Target: a band gap of 1.48 eV for In2O3 (Pbcn), within 0.03 eV, set by share of In replaced by Ga. Runs use PBE in VASP. The accessible settings are limited to 0, 37.5, 50, 75 and 100 %.

At 100 %, the first result is 2.09 eV. Since the first run, at an extreme setting, came out too high, only the settings on one side remain. Setting 75 % follows and gives 1.58 eV. The last step went the right way but not far enough, so the next run is at 50 %, further on. It gives 1.42 eV. Between the neighbouring settings 50 % and 75 %, the results pass the target 1.48 eV without either coming within the tolerance. Setting 50 % comes closest, with 1.42 eV. By linear interpolation the target would be reached at about 59 %.